Using GPAW 26.7.0 at the PBE level, I search 13 films that contain aluminium for a work function of 3.8 eV, with a tolerance of 0.1 eV, calculating one candidate at a time.

I start from the mean nearest-neighbour distance values of the candidates, known from earlier calculations and collected in the following table.

\begin{tabular}{lrrr}
\hline
candidate & crystal structure & film & mean nearest-neighbour distance (Å) \\
\hline
ZrAl(11-20) & WC type & 6.1 Å & 2.842 \\
TiAl(110) & P4/mmm & 10.0 Å & 2.795 \\
AlCuPt(010) & Ima2 & 13.1 Å & 2.432 \\
Al4W(110) & I4/m & 9.3 Å & 2.691 \\
Al4CuPt(100) & I422 & 9.2 Å & 2.520 \\
Li2AlPd(110) & F-43m & 6.5 Å & 2.560 \\
AlCo(110) & CsCl type & 10.1 Å & 2.445 \\
Al6Cu2Ru(10-10) & P-3m1 & 10.6 Å & 2.480 \\
Al2Cu(110) & Immm & 6.8 Å & 2.686 \\
Ta2Al3Ni3(100) & – & 8 Å, Ni at the surface & 2.513 \\
Ta2Al3Cu3(100) & – & 8 Å, Cu at the surface & 2.621 \\
MgAl2(010) & Cmmm & 12.6 Å & 2.894 \\
Al2Ga(001) & Immm & 17.4 Å & 2.848 \\
\hline
\end{tabular}

Earlier results for films that contain aluminium show that those with a larger mean nearest-neighbour distance mostly have a smaller work function. I use this trend to guide the choice of the next candidate. I begin with TiAl(110) and find a work function of 4.0 eV. Too high. A crystal with a larger mean nearest-neighbour distance comes next, namely Al2Ga(001) at 2.848 Å, which gives 4.2 eV. Contrary to the rule of thumb, Al2Ga(001) lies further from the target, which shows that the mean nearest-neighbour distance alone does not decide the outcome. Since the value is too high, the next candidate should have a larger mean nearest-neighbour distance. I take MgAl2(010) (2.894 Å), which yields 3.9 eV. I therefore take this crystal as the one I was looking for, since its result meets the target within the tolerance. In total I made three runs.